For 11 crystals of space group Fmm2, the aim is to find one with a volume per atom of 27.4 Å³ (tolerance 0.3 Å³). The volume per atom was obtained one candidate at a time, using rev-vdW-DF2 in VASP. Already known for each candidate is the mean atomic mass, as listed here:

\begin{tabular}{lr}
\hline
candidate & mean atomic mass (u) \\
\hline
BAs & 42.87 \\
AlB2As3 & 45.56 \\
Cd3Sn5Se8 & 97.66 \\
InB2P3 & 38.23 \\
BSb & 66.28 \\
B3Sb2N5 & 34.60 \\
Pb8SeS7 & 122.56 \\
Cd3Sn5S8 & 74.20 \\
Sr2Pb2SO3 & 83.71 \\
AlB2P3 & 23.59 \\
Cd3Sn5O8 & 66.17 \\
\hline
\end{tabular}

Earlier results for crystals of space group Fmm2 indicate that those with a higher mean atomic mass mostly have a larger volume per atom, and the choice was guided by this.

Starting with BSb, a value of 22.9 Å³ is found. To bring the result up, Cd3Sn5Se8 was tried, having a higher mean atomic mass of 97.66 u. It gives 27.3 Å³. This crystal is thus the one that was sought, found after two runs.